So, for CdGeN2 (P3m1), we're looking for the thickness of a film with (11-20) faces where the electron affinity comes out at 5.111 eV, within 0.010 eV. Each run is a PBEsol calculation in CP2K 2026.2. The runs available to us cover 4.9, 6.6, 8.2 and 9.9 Å, and nothing in between.

The first run, at 6.6 Å, gives 4.968 eV. That's too low, and from one run we can't tell which way to move, so the next run is at 8.2 Å. It gives 4.963 eV. Wrong direction. The next run is on the other side, at 4.9 Å, which gives 5.111 eV. Here the result is inside the tolerance, and the search is done after three runs.